# Solving for the pressure at which PH2SeC8F3 (P-1) reaches a target band gap

The pressure is varied for PH2SeC8F3 (P-1). The aim is a band gap of 0.920 eV, with a tolerance of 0.030 eV. CP2K computes each run with optB88-vdW. The structures used here come from a relaxation with HSE06+D3. The search is limited to the settings 0, 1.5, 3 and 6 GPa.

First run: at 0 GPa, the value is 1.521 eV.
An extreme setting was tried first. The value there is too high. Only one direction is left open. Setting 1.5 GPa is run next. It yields 1.306 eV.
From the last two runs, a straight line gives about 4.2 GPa. We take 3 GPa, the nearest setting. It returns 1.154 eV.
A straight line through the last two runs reaches the target at about 5.3 GPa. The nearest available setting is 6 GPa. It gives 0.901 eV.
This is close enough. The search is complete after four runs.